For BiFeO3 (R3c), the question was which biaxial strain in the (0001) plane would bring the density to 8.86 g/cm³, within 0.01 g/cm³. Runs with PBEsol in the unnamed code were made to settle it. Runs could be carried out only at -3, -2, -1 and 0 %, so the search was restricted to these settings.

A first run was made at 0 %. It gave 8.58 g/cm³. At this stage the value was too low. It is known that stretching a crystal usually lowers its density. The search therefore continued with −1 %, and the result was 8.68 g/cm³. The linear estimate from the last two runs was about −2.8 %. The closest setting available was −3 %, and it gave 8.86 g/cm³. The value was within the tolerance of the target, which ended the search.

For reference, the runs were tabulated as follows, in the sequence in which they were performed.

```
strain (%)  density (g/cm³)
0                      8.58
−1                     8.68
−3                     8.86
```